Pressure as a control on the lattice parameter c of GaInN2 (P4/mmm)

We sought the pressure at which the lattice parameter c of GaInN2 (P4/mmm) reached 4.40 Å to within 0.01 Å, using SevenNet-l3i5 calculations in SevenNet. Only the settings 0, 5, 10 and 20 GPa were accessible to the calculations.

Starting at 0 GPa, we obtained 4.52 Å. So far the value had been too high. As pressure usually shortens the lattice parameters, the search continued at 5 GPa, where the result was 4.48 Å. Moving further in the same direction, we ran at 10 GPa and obtained 4.45 Å. A linear estimate from the last two runs put the target near 18.3 GPa, so we ran at 20 GPa, the closest setting available. It gave 4.40 Å. This was within the tolerance, and the search ended after four runs.

The table below lists all runs described above, in the order in which they were made.

| pressure (GPa) | c (Å) |
|---|---|
| 0 | 4.52 |
| 5 | 4.48 |
| 10 | 4.45 |
| 20 | 4.40 |